**The minimum direct gap of crystals of space group Cm and the search for a prescribed value**

The following question is considered: which of 12 crystals of space group Cm has a minimum direct gap of 1.927 eV, within 0.200 eV? The minimum direct gap is obtained with r2SCAN+rVV10 in VASP 6.6.1, one candidate after another. Prior to these calculations, the structures had been relaxed with PBE.

Values of the mean atomic mass, known beforehand for every candidate, are collected in the following table.

\begin{tabular}{lr}
\hline
candidate & mean atomic mass (u) \\
\hline
ScAl3O6 & 22.19 \\
ScInO3 & 41.55 \\
Ga2InN3 & 49.38 \\
Al8GaInSb10 & 80.90 \\
SiGe3 & 61.49 \\
Al8GaInAs10 & 57.48 \\
GaSb2AsP2 & 75.02 \\
Sc2AlGaN4 & 30.33 \\
GeSnS2 & 63.86 \\
CsLiH4SO5 & 21.33 \\
Tl6SbAsO6 & 108.50 \\
ScInN2 & 46.95 \\
\hline
\end{tabular}

Earlier results for crystals of space group Cm show that those with a higher mean atomic mass mostly have a smaller minimum direct gap. This is used to guide the choice of candidates. The first candidate is Tl6SbAsO6, for which a minimum direct gap of 1.510 eV is obtained. Since the value falls short of the target, a candidate with a lower mean atomic mass is chosen, namely GaSb2AsP2 (75.02 u). The calculation yields 0.692 eV. The result obtained for GaSb2AsP2 does not follow the expected trend and moves away from the target. Hence the mean atomic mass is not all that counts, and additional candidates are calculated. A crystal with a lower mean atomic mass is needed because the last value is too low. The choice falls on Al8GaInAs10 (mean atomic mass 57.48 u), which gives 1.675 eV. If the last two results are joined by a straight line, the target corresponds to a mean atomic mass of about 52.98 u. Among the remaining crystals, Ga2InN3, at 49.38 u, lies nearest. It yields 0.909 eV. The calculation for Ga2InN3 leads away from the target, contrary to the rule of thumb. Other factors besides the mean atomic mass must be involved, and the search is resumed. Since the value falls short of the target, a candidate with a lower mean atomic mass is chosen, namely Sc2AlGaN4 (30.33 u). The calculation yields 1.930 eV. The result lies within the tolerance of the target, so this is the crystal that was looked for, and the search is concluded after five runs.